I searched 15 point defects in crystals that contain tungsten for a change in volume per atom of 1.3 %, allowing 0.1 % either way, calculating one candidate at a time with SevenNet-0+D3(BJ) in SevenNet 0.13.0. For reference, this table shows the distance to the site's neighbours of each candidate from earlier calculations.

```
candidate,crystal structure,defect,mean distance to neighbours (Å)
W2TeSe3,P3m1,"P-doped, cell of 24 atoms",2.463
W2Mo2SeS7,P3m1,25% V,2.396
WMoTeS3,P3m1,16.7% As,2.563
WMoSe2S2,P3m1,"Br-doped, cell of 24 atoms",2.611
WS2,P6_3/mmc,"Ir-doped, cell of 24 atoms",2.423
W4Se5S3,Cm,"Bi-doped, cell of 24 atoms",2.739
W3Se2S4,Cm,8.33% Cl,2.511
W3MoSe4S4,Cm,25% Cl,2.519
WMo3Se8,P-6m2,"Ta-doped, cell of 36 atoms",2.568
WTeSe,P6_3mc,"P-doped, cell of 24 atoms",2.428
W4TeS7,P3m1,"Cl-doped, cell of 36 atoms",2.526
WMoTe2SeS,Cm,"Ta-doped, cell of 24 atoms",2.660
W2SeS3,Pmn2_1,"Bi-doped, cell of 24 atoms",2.730
WMoSeS3,P3m1,"I-doped, cell of 24 atoms",2.756
W3MoS8,Pmm2,"Br-doped, cell of 24 atoms",2.617
```

In my earlier results for point defects in crystals that contain tungsten, those with a larger distance to the site's neighbours mostly also have a larger change in volume per atom. I used this to guide the choice, but only within point defects in crystals that contain tungsten.

I calculated I-doped WMoSeS3 first. The result was 2.0 %. Too high. I picked Bi-doped W2SeS3 next, with a smaller distance to the site's neighbours of 2.730 Å, and obtained 1.3 %. Since this result is within the tolerance, I stopped here. This is the crystal the search was for.